# Strain along [11-20] under uniaxial stress and the mean nearest-neighbour distance of ZnS (P6_3mc)

Calculations with PET-MAD-S 1.6 in UPET show at which strain along [11-20] under uniaxial stress the mean nearest-neighbour distance of ZnS (P6_3mc) comes to 2.3350 Å, within 0.0002 Å. We can compute results at -2, -1, 0, +1 and +2 %, and at no other setting.

The first run, at -2 %, gives 2.3237 Å. The value so far is too low. It is known that stretching a crystal usually moves its atoms apart. The next run therefore used 0 % and gave 2.3343 Å. The step helped but was too small. Going on to +1 % gives 2.3351 Å. The result lies within the tolerance. No further runs are needed.